Screening of crystals that contain tin for a set minimum direct gap

This search looks among 9 crystals that contain tin for a minimum direct gap of 3.263 eV, within 0.100 eV, calculating one candidate at a time with r2SCAN in VASP.

Earlier calculations give the volume per atom for each candidate, as listed below.

| candidate | volume per atom (Å³) |
|---|---|
| ZnSnO2 (I4mm) | 15.915 |
| Ba3Ti2SnO9 (Cmmm) | 13.232 |
| SnPb4Se2S3 (I4mm) | 27.524 |
| Si2GeSnO8 (Pmmm) | 9.350 |
| ThNiSn (half-Heusler) | 23.541 |
| CdCu2SnTe4 (I-42m) | 30.260 |
| WSiSn2O8 (R3m) | 26.511 |
| MgCdGeSnO6 (R3) | 10.962 |
| SnSiO4 (R-3m) | 22.277 |

For crystals that contain tin, earlier results indicate that the minimum direct gap is mostly smaller where the volume per atom is larger, which informs the choice of candidate.

1. For the first candidate, CdCu2SnTe4, the result is 0.164 eV.
2. MgCdGeSnO6 follows, as its volume per atom of 10.962 Å³ is smaller and the last result was too low. The result is 2.330 eV.
3. Since the result is too low, Si2GeSnO8 is chosen for its smaller volume per atom (9.350 Å³). It gives 3.201 eV.

With the target of 3.263 eV met within the tolerance, this crystal is the one that was looked for.